## Matching a required ionisation energy within films with (100) faces

This memo records a search among 8 films with (100) faces for an ionisation energy of 8.0 eV within 0.1 eV, calculating one candidate at a time with LDA in GPAW 26.7.0. The geometries used here come from an earlier relaxation with r2SCAN. Known band gaps of the candidates, from earlier calculations, are as follows.

```
candidate     crystal structure    film  band gap (eV)
CdSeO4(100)              Pmn2_1  13.1 Å           2.02
GaAlAs2(100)             Pmn2_1  10.1 Å           0.78
LiGaO2(100)              Pna2_1   8.1 Å           1.94
InCl(100)                  Cmcm   8.6 Å           1.74
Cd2TeSe(100)             P4/nmm   4.2 Å           0.63
BaCdAsF(100)             P4/nmm   8.8 Å           0.81
GaTlSe2(100)             I4/mcm   8.0 Å           0.78
BSbO4(100)                  I-4  12.0 Å           2.25
```

Within films with (100) faces, earlier results link a larger band gap to a higher ionisation energy in most cases. The selection relies on this.

CdSeO4(100) is calculated first. Its ionisation energy is 8.2 eV.

The result is above the target, so the next candidate has a smaller band gap: InCl(100), at 1.74 eV. It gives 5.5 eV.

From a straight line through the two latest results, the target corresponds to a band gap of about 2.00 eV. The next candidate is LiGaO2(100), at 1.94 eV, with a result of 6.0 eV.

The band gap window set by the results and the search rule, 1.94 eV to 2.02 eV, contains no untried candidate, so the search ends without a match. The closest result was for CdSeO4(100), which gave 8.2 eV.